The longitudinal speed of sound of 11 crystals of 5 elements is calculated one candidate at a time, with PET-OMat-S in UPET, until one comes within 0.1 km/s of 3.3 km/s. Known values of the mean atomic mass for all candidates are given in the table.

| candidate | mean atomic mass (u) |
|---|---|
| AlGaIn2As3P (Pmm2) | 72.8 |
| MgZn3Ge2Sn2N8 (P1) | 44.7 |
| V3MnFe4Co4Si4 (P-43m) | 48.7 |
| Zn2CdHgTe2Se2 (Pc) | 107.1 |
| Y3Sc3FeSbP (Pm) | 67.8 |
| Al4GaInB2P8 (Pm) | 35.1 |
| Zn3Cd3TeSe3S2 (P31m) | 80.2 |
| CaLuScTe2Se2 (P2/m) | 96.2 |
| NbVZnCdO7 (P1) | 39.4 |
| Al5Ga2InAs2P6 (P1) | 45.3 |
| Ca3LiMgB3N6 (R-3m) | 19.1 |

For crystals of 5 elements, a higher mean atomic mass has in earlier results usually been accompanied by a lower longitudinal speed of sound. The next candidate was selected accordingly.

CaLuScTe2Se2 is calculated first and gives 3.7 km/s. This result is too high, so a crystal with a higher mean atomic mass is taken next: Zn2CdHgTe2Se2, with 107.1 u. It gives 3.3 km/s. As the result lies within the tolerance, the search ended with this crystal.